A crystal with a set electron affinity among films that contain boron

The task is to find a crystal with an electron affinity of 4.06 eV, within 0.08 eV, among 16 films that contain boron. Calculations run one by one with r2SCAN in GPAW.

For each candidate, the band gap is already known from earlier calculations. The values are:

```
candidate        crystal structure    film  band gap (eV)
AlGaBAs3(11-20)               P3m1   9.6 Å           0.89
B3SbAs2(11-20)                P3m1   3.5 Å           1.37
BP(110)                zinc blende  14.4 Å           0.60
AlBSbN(11-20)                 P3m1   6.8 Å           0.64
AlBSb2(11-20)                  R3m   8.0 Å           0.60
Al2InBP4(11-20)               P3m1   5.6 Å           0.58
AlBN2(11-20)                   R3m   4.3 Å           1.65
LiBC(11-20)               P6_3/mmc   5.5 Å           1.07
Ga2BAs3(11-20)                P3m1   3.9 Å           1.97
SrB6(311)                    Pm-3m   5.0 Å           0.22
AlB3P2N2(010)                   Cm   4.6 Å           0.70
Al2BAsP2(100)                 Imm2   7.3 Å           1.27
B2PN(11-20)                    R3m   5.8 Å           1.46
TlBS3(010)                  P2_1/c  11.8 Å           2.22
BPS4(100)                      I-4   5.3 Å           2.71
GaB2As3(100)                  Imm2   5.4 Å           0.24
```

Guide for this search: among films that contain boron, those with a larger band gap mostly have a smaller electron affinity. This comes from earlier results.

The search starts with Al2BAsP2(100), which gives 4.54 eV. That is too high. Next comes a crystal with a larger band gap: AlBN2(11-20), at 1.65 eV. It gives 3.33 eV. The two latest results on a straight line point to a band gap near 1.42 eV. Of the remaining crystals, B2PN(11-20) is closest, with 1.46 eV. It gives 4.10 eV. This is the crystal that was looked for. The search ends here.